### Screening crystals of two elements for a target maximum zone-centre phonon frequency without LO shift

Which of 11 crystals of two elements has a maximum zone-centre phonon frequency without LO shift of 282.9 cm⁻¹, within 10.0 cm⁻¹? The candidates are calculated one by one with r2SCAN in the unnamed plane-wave code.

The known mean atomic masses of the candidates are listed in the table below.

| candidate | structure | mean atomic mass (u) |
|---|---|---|
| WMo | Cmme | 139.90 |
| GaSn | I-4m2 | 94.22 |
| La5In3 | P6_3/mcm | 129.88 |
| Ge11Sn3 | R3m | 82.50 |
| AlAu2 | I4/mmm | 140.31 |
| TiO2 | rutile | 26.62 |
| Ge3As4 | P31c | 73.94 |
| Al2Mo | P4/mmm | 49.97 |
| TiSi | NiAs type | 37.98 |
| SiGe | R3m | 50.36 |
| NiCu2 | fluorite | 61.93 |

Among crystals of two elements, a higher mean atomic mass has mostly gone with a lower maximum zone-centre phonon frequency without LO shift in earlier results, and the search makes use of this.

The search begins with TiSi, which gives 438.6 cm⁻¹. Since the value is too high, a candidate with a higher mean atomic mass follows, namely Ge3As4 with 73.94 u. The calculation gives 273.8 cm⁻¹. The search is complete, since this crystal meets the target, 282.9 cm⁻¹.